For Al2B3P2N3 (Cm), the pressure is sought at which the band gap equals 0.62 eV, within 0.02 eV. Calculations with LDA, carried out in SIESTA 5.4.2, provide the answer. Before these calculations, the structures were relaxed with a different method, r2SCAN. Calculations can be performed only at the following settings: 0, 5, 10, 15 and 20 GPa.

Starting at 0 GPa, one obtains 0.77 eV.

A value that is too high at the extreme setting used first confines the search to one side. Accordingly, the next run is made at 10 GPa and gives 0.62 eV.

This value lies within the tolerance, so no further runs are needed.